We are looking for a crystal among 13 crystals that contain zirconium whose minimum direct gap is 4.51 eV to within 0.20 eV. The minimum direct gap is calculated for one candidate after another, using rev-vdW-DF2 in VASP 6.6.1. Keep in mind that a different method, PBEsol, was used to relax the crystal structures before these calculations were done. The mean atomic mass is already known for every candidate and is listed in the table below.

```json
[
  {"candidate": "ZrSi2O6 (C2)", "mean atomic mass (u)": 27.04},
  {"candidate": "ZrSiN2O (Cc)", "mean atomic mass (u)": 32.66},
  {"candidate": "Sr2ZrSnO6 (I4/m)", "mean atomic mass (u)": 48.12},
  {"candidate": "ZrHfS4 (P-4m2)", "mean atomic mass (u)": 66.33},
  {"candidate": "ZrO2 (P2_1/c)", "mean atomic mass (u)": 41.07},
  {"candidate": "Sr2ZrSnO6 (P4mm)", "mean atomic mass (u)": 48.12},
  {"candidate": "Sr2ZrTiO6 (Pmm2)", "mean atomic mass (u)": 41.03},
  {"candidate": "Sr2ZrSnO6 (Amm2)", "mean atomic mass (u)": 48.12},
  {"candidate": "ZrSi2O6 (C222)", "mean atomic mass (u)": 27.04},
  {"candidate": "ZrSiO4 (C2/m)", "mean atomic mass (u)": 30.55},
  {"candidate": "ZrMoO5 (I4mm)", "mean atomic mass (u)": 38.17},
  {"candidate": "ZrTiPb2O6 (Pmm2)", "mean atomic mass (u)": 64.95},
  {"candidate": "ZrSiC2 (P3m1)", "mean atomic mass (u)": 35.83}
]
```

Among crystals that contain zirconium, earlier results show that the minimum direct gap is mostly smaller when the mean atomic mass is higher. This guided which candidate we tried.

The first candidate is ZrMoO5, and its minimum direct gap comes out as 0.90 eV. This is too low, so we next take a crystal with a lower mean atomic mass: ZrSi2O6 (C2), whose mean atomic mass is 27.04 u. It gives 5.37 eV. A straight line through the last two results puts the target at a mean atomic mass of about 29.18 u. Of the candidates left, ZrSiO4 comes nearest, with 30.55 u, and it gives 4.39 eV. This crystal is therefore the one we set out to find, with 4.51 eV as the target, and no further candidates needed checking.